Screening crystals of space group I-43d for a given density

Question: which of 11 crystals of space group I-43d reaches a density of 5.20 g/cm³, within 0.10 g/cm³? I compute candidates one by one using PBEsol in GPAW. Each candidate's mean atomic mass is known in advance. The table gives it.

| candidate | mean atomic mass (u) |
|---|---|
| Ge3N4 | 39.13 |
| Ga | 69.72 |
| Ge3P4 | 48.83 |
| Ge3As4 | 73.94 |
| Si3N4 | 20.04 |
| Sn3N4 | 58.88 |
| Hf3P4 | 94.20 |
| In4Si3O12 | 38.71 |
| Y2C3 | 42.77 |
| Si3Bi4O12 | 58.53 |
| Sr4Bi3 | 139.63 |

Earlier results for crystals of space group I-43d show that those with a higher mean atomic mass mostly have a higher density. I use this to guide the choice.

I start with Hf3P4, which gives 9.39 g/cm³.

Too high. I pick In4Si3O12, with a lower mean atomic mass of 38.71 u, and get 5.24 g/cm³.

The result is close enough to 5.20 g/cm³. I take this crystal as the answer.